# Finding the strain along [11-20] under uniaxial stress that gives HfTiNb2C2N2 (P3m1) a chosen volume per atom

The volume per atom of HfTiNb2C2N2 (P3m1) is to be brought to 10.683 Å³, within 0.009 Å³, by a suitable choice of strain along [11-20] under uniaxial stress. The calculations use AM05 in SIESTA 5.4.2. Runs are possible at -1, 0, +1 and +2 %, and not at any setting in between.

A first run is made at +2 %. It gives 10.865 Å³. Here the value is too high, and stretching a crystal usually gives it more volume. This points to 0 % as the next setting, which yields 10.746 Å³.

Drawing a straight line through the two latest points puts the target at roughly -1.1 %. At -1 %, the nearest available setting, the result is 10.685 Å³. The result lies within the tolerance, and the search stops here.